This search goes through 12 crystals that contain iodine to find one with a volume per atom of 29.6 Å³ within 1.0 Å³. Candidates are calculated one by one using PBEsol in the unnamed code.

Before starting, here is the mean atomic mass of every candidate, taken as known.

```
candidate     structure  mean atomic mass (u)
SrCaSbI          P4/mmm                    94
MgHf2IN3         P4/mmm                    79
Na2PdI6           Fm-3m                   102
CuAgI2             P3m1                   106
KAl4IO6          P6/mmm                    31
Ag10P2S8ICl3         Cm                    68
MgHf4ZnI2N6      I4/mmm                    82
I2O5             P2_1/c                    48
K2Li3TlI3Br3         Cm                    77
CsKPb2I6         P4/mmm                   135
TlI           rock salt                   166
FeSbI            Pmn2_1                   102
```

Within crystals that contain iodine, earlier results link the two properties. Crystals with a higher mean atomic mass mostly have a larger volume per atom, and we pick the next candidate with this in mind. The search begins with MgHf2IN3. Its volume per atom is 14.7 Å³. The value is below the target, so we go to a higher mean atomic mass. CsKPb2I6, with 135 u, gives 48.9 Å³. To bring the result down, we choose MgHf4ZnI2N6, whose mean atomic mass of 82 u is lower. Its result is 14.7 Å³. Drawing a straight line through the last two points, we expect the target near a mean atomic mass of 105 u. We pick CuAgI2 (106 u), the nearest remaining, and get 29.5 Å³. This is the crystal we were looking for, so the search stops here.